The task is to find, among 10 selenium-doped crystals, one whose substitution energy is 0.6 eV to within 0.1 eV. Each candidate is calculated in turn with MACE-MPA-0 in MACE. Before the search, we gather the change in volume per atom of each candidate from earlier calculations into a table.

```
candidate,crystal structure,defect,change in volume (%)
Ga2In3Sb3As2,Cm,"Se-doped, cell of 30 atoms",0.785
Ge3N4,I-43d,"Se-doped, cell of 28 atoms",5.542
ZnGeAs2,I-42d,"Se-doped, cell of 32 atoms",0.561
ScAlN2,P3m1,"Se-doped, cell of 36 atoms",3.515
Al4SbAs2P,Pmm2,"Se-doped, cell of 32 atoms",0.574
ZnSnAs2,I-42d,"Se-doped, cell of 32 atoms",0.259
CuS,P6_3/mmc,"Se-doped, cell of 36 atoms",1.337
Ag3AsS4,Pmn2_1,"Se-doped, cell of 32 atoms",0.900
Ga2PN,Cm,"Se-doped, cell of 32 atoms",0.821
Al4AsP3,P-4m2,"Se-doped, +1.5% biaxial strain in the (001) plane, cell of 32 atoms",0.295
```

For selenium-doped crystals, earlier results suggest that the substitution energy tends to be higher when the change in volume per atom is larger. We let this guide the search. Starting with Se-doped Ge3N4, we find a substitution energy of 2.3 eV. We are above the target, so we move to Se-doped ScAlN2, with a smaller change in volume per atom of 3.515 %. Its result is 2.1 eV. The result is above the target. The next candidate should have a smaller change in volume per atom, so we take Se-doped Ga2PN (0.821 %) and obtain -0.2 eV. A straight line through the last two results puts the target at a change in volume per atom of about 1.758 %. Of the remaining crystals, Se-doped CuS comes nearest (1.337 %), and it gives 0.4 eV. At this point the search stops without a match. From the results so far and the rule that guided the search, the crystal we want should have a change in volume per atom between 1.337 % and 3.515 %, yet none of the untried candidates falls in that range. The closest result came from Se-doped CuS, with 0.4 eV.